# Finding the biaxial strain in the (001) plane that gives ZrCu (CsCl type) a target volume per atom

The goal is the biaxial strain in the (001) plane that brings the volume per atom of ZrCu (CsCl type) to 17.36 Å³, within 0.01 Å³. We calculate with PBE in Quantum ESPRESSO 7.5. The data set contains runs at -1.5, -0.75, 0, +0.75 and +1.5 % only.

At 0 %, the first calculation yields 17.44 Å³.

So far the result is too high. Because stretching a crystal usually gives it more volume, the next run uses −0.75 % and obtains 17.42 Å³.

The value moves toward the target without reaching it. We continue to −1.5 % and obtain 17.37 Å³.

This value falls within the tolerance of the target, so the search ends here after three runs.